Tuning the density of ZrN (rock salt) by biaxial strain in the (001) plane

We seek the biaxial strain in the (001) plane at which ZrN (rock salt) has a density of 7.010 g/cm³, to within 0.040 g/cm³. The density is calculated with PET-MAD-S 1.6 using UPET. Consider only -3, -1.5, 0, +1.5 and +3 %, since runs at any other setting are not possible here.

A first calculation at 0 % gives 7.183 g/cm³. The value so far is too high. Since stretching a crystal usually lowers its density, the next setting is +1.5 %. It gives 7.004 g/cm³. Since this agrees with the target 7.010 g/cm³ within the tolerance, the search stops here. An interpolation between the calculated points places an exact 7.010 g/cm³ at roughly +1.45 %.